The share of As replaced by P at which Al5GaAs6 (Pmm2) attains a specified density

For Al5GaAs6 (Pmm2), the question is which share of As replaced by P yields a density of 3.163 g/cm³, within 0.070 g/cm³. The answer is sought through PET-OMAD-S calculations performed with UPET 0.3.1. The runs were restricted to 0, 16.7, 66.7, 83.3 and 100 %, and no other settings can be evaluated.

The run at 100 % returns 2.647 g/cm³. An extreme setting was used for the first run, and the resulting value fell short of the target. The remaining settings all lie on one side of it. Of these, 66.7 % came next and gave 3.126 g/cm³. The target is thereby reached within the tolerance, which ends the search after a total of two runs.